The aim is to find the biaxial strain in the (100) plane that brings the mean nearest-neighbour distance of SrC2 (I4/mmm) to 1.7599 Å, with a tolerance of 0.0009 Å. Runs were done with PET-OMat-S in UPET 0.3.1. Only a fixed set of settings can be used for the runs, namely -0.5, 0, +0.5 and +1 %.

The first run, at 0 %, gives 1.7657 Å.

The value so far is too high. Since stretching a crystal usually moves its atoms apart, the next run uses -0.5 %, which gives 1.7603 Å.

That lies within the tolerance, and no further runs were needed.